The task for ZnO (zinc blende) is to find the biaxial strain in the (111) plane that brings its in-plane stress to −2.423 GPa, within 0.400 GPa, using RPBE calculations in VASP. Runs can be done at -2, -1, +1 and +2 % only.

Run 1, at +1 %, comes out at 2.160 GPa.

Because more stretching needs more tensile stress, a value that is too high means stepping toward −1 %. Result: −2.238 GPa. That is within tolerance, so the search stops here.